Screening crystals that contain bismuth for a target formation energy

Target: a formation energy of -2.04 eV/atom, within 0.10 eV/atom, among 15 crystals that contain bismuth. Candidates are run one by one with SevenNet-l3i5 in SevenNet. Earlier calculations give the following volume per atom for the candidates.

```
candidate    structure  volume per atom (Å³)
NaBiO2        P6_3/mmc                  19.4
YIn2BiO6         P-3m1                  15.2
Ba2TaBiO6         C2/m                  16.2
CaTiPbBiO6       F-43m                  14.3
KRu2BiO6          Imm2                  12.5
LaGa2BiO6        I-42m                  12.0
TaPb2BiO6         Amm2                  18.0
GaInBiP             Cm                  29.5
GaInBi2       P4_2/nmc                  30.2
BaRuBi2         I4/mmm                  32.5
LaAl2BiO6        I-42m                  11.1
GeBiSbTe4           P2                  34.0
LiBiO2        P6_3/mmc                  17.5
BaSr5GaBiO2     P4/mmm                  29.1
Ni6Bi5Sb           R32                  19.4
```

Among crystals that contain bismuth, a larger volume per atom has mostly gone with a higher formation energy in earlier results, and the choice follows this.

The first candidate is NaBiO2. Its formation energy comes out at -1.15 eV/atom. Too high. Next comes LaGa2BiO6, with a smaller volume per atom of 12.0 Å³, giving -2.04 eV/atom. That matches the target of -2.04 eV/atom, so this is the crystal sought. The search ends after two runs.